Which of 10 films that contain tin has a work function of 4.215 eV, within 0.040 eV? To find out, the work function was calculated for one candidate after another with PBEsol in Quantum ESPRESSO. The mean nearest-neighbour distance of each candidate is already known from earlier calculations and is listed in the table below.

<table>
<tr><th>candidate</th><th>crystal structure</th><th>film</th><th>mean nearest-neighbour distance (Å)</th></tr>
<tr><td>Si6SnC(11-20)</td><td>R3m</td><td>11.2 Å</td><td>2.127</td></tr>
<tr><td>CuAgAuSn(11-20)</td><td>P3m1</td><td>6.3 Å</td><td>2.566</td></tr>
<tr><td>Cu2AuSn(110)</td><td>Cmcm</td><td>10.0 Å</td><td>2.593</td></tr>
<tr><td>LaSn2(100)</td><td>Cmmm</td><td>9.1 Å</td><td>3.085</td></tr>
<tr><td>CdCu2SnO4(010)</td><td>C2/m</td><td>8.1 Å</td><td>1.901</td></tr>
<tr><td>RbBa2Sn9(0001)</td><td>–</td><td>8 Å, Ba at the surface</td><td>3.152</td></tr>
<tr><td>ZnSnSb2(001)</td><td>P-4m2</td><td>14.1 Å</td><td>2.866</td></tr>
<tr><td>SrScSi2Sn2(010)</td><td>Amm2</td><td>8.5 Å</td><td>2.831</td></tr>
<tr><td>ZrPdSn(110)</td><td>half-Heusler</td><td>6.7 Å</td><td>2.684</td></tr>
<tr><td>ZnCo2Sn(110)</td><td>P4/mmm</td><td>8.6 Å</td><td>2.499</td></tr>
</table>

In earlier results for films that contain tin, the mean nearest-neighbour distance and the work function mostly move in opposite directions, with a larger mean nearest-neighbour distance going with a smaller work function, and this guided the choice. For the first candidate, ZnCo2Sn(110), the work function is 4.661 eV. As this is too high, a crystal with a larger mean nearest-neighbour distance was needed, and SrScSi2Sn2(010), at 2.831 Å, gives 3.572 eV. The last two results give a linear estimate of about 2.635 Å for the mean nearest-neighbour distance. Among those left, Cu2AuSn(110) comes nearest at 2.593 Å, and its result is 4.494 eV. A linear estimate based on the last two results suggests a mean nearest-neighbour distance of about 2.665 Å. Of the remaining crystals, ZrPdSn(110) (2.684 Å) lies nearest to this, and its result is 4.200 eV. This lies close enough to the target of 4.215 eV, so the search ended with this crystal after four runs.